Finding the pressure that gives TiAl3 (I4/mmm) a target shear modulus

The aim is to find the pressure at which TiAl3 (I4/mmm) has a shear modulus of 91.81 GPa to within 0.60 GPa, using PBEsol in VASP 6.6.1. The settings open to us are limited to 0, 1.5, 3 and 6 GPa.

We started at 3 GPa, which gives 98.50 GPa.

The value lies above the target, so a second point at 1.5 GPa was calculated to fix the direction. It gives 95.32 GPa.

The last two points, joined by a straight line, meet the target at about -0.2 GPa. We used 0 GPa, the nearest setting, which gives 92.12 GPa.

Close enough to 91.81 GPa, so the search is complete.